I looked for the biaxial strain in the (0001) plane at which AlSb (wurtzite) has a volume per atom of 29.96 Å³, allowing 0.07 Å³ either way, using PBEsol in VASP 6.6.1. Only the settings -1.5, -0.75, 0, +0.75 and +1.5 % can be run, and no values in between.

A first run at 0 % gave a value of 29.32 Å³.

With the result too low, I relied on the fact that stretching a crystal usually gives it more volume. That points towards +0.75 %, which gave 29.65 Å³.

On a straight line through the two latest runs, the target falls at about +1.45 %. The run at +1.5 %, the closest available, gave 29.99 Å³.

As this is within the tolerance, no further runs were needed. The search took three runs in total.